The target was a change in volume per atom of -1.03 %, within 0.10 %, and the candidates were 11 point defects in crystals that contain gallium. I calculated them one at a time with PBE+D3(BJ) in the unnamed code. Earlier calculations had given the distance to the site's neighbours for every candidate, listed below.

| candidate | crystal structure | defect | mean distance to neighbours (Å) |
|---|---|---|---|
| GaIn7TeSe7 | P3m1 | As-doped, cell of 64 atoms | 2.6043 |
| GaIn3Se3S | P3m1 | I-doped, cell of 32 atoms | 2.9867 |
| Ga8Se7S | Cm | Al-doped, cell of 32 atoms | 2.3979 |
| Ga2GeSe | R3m | Sn-doped, cell of 64 atoms | 2.6265 |
| GaIn3Se4 | Cm | Pb-doped, +1% biaxial strain in the (10-10) plane, cell of 32 atoms | 2.8611 |
| Al3Ga5Se8 | P3m1 | 8.33% Cd | 2.6060 |
| Ga8Te2Se3S3 | P3m1 | Fe-doped, cell of 48 atoms | 2.5013 |
| GaIn2Se3 | P1 | Ge-doped, cell of 36 atoms | 2.5978 |
| Ga3InSe3S | P3m1 | Sn-doped, +2% biaxial strain in the (0001) plane, cell of 32 atoms | 2.6563 |
| GaIn3S4 | P3m1 | Cd-doped, cell of 32 atoms | 2.5807 |
| Ga2TeSe | P3m1 | Sb-doped, cell of 48 atoms | 2.6252 |

I relied on a trend seen in earlier results for point defects in crystals that contain gallium: a larger distance to the site's neighbours mostly came with a larger change in volume per atom. The search began with As-doped GaIn7TeSe7, for which I got -0.33 %. Too high, so I moved to a smaller distance to the site's neighbours and tried Fe-doped Ga8Te2Se3S3, whose distance to the site's neighbours is 2.5013 Å. The result was -0.98 %. That was within the tolerance of the target, so this crystal was the one I was looking for.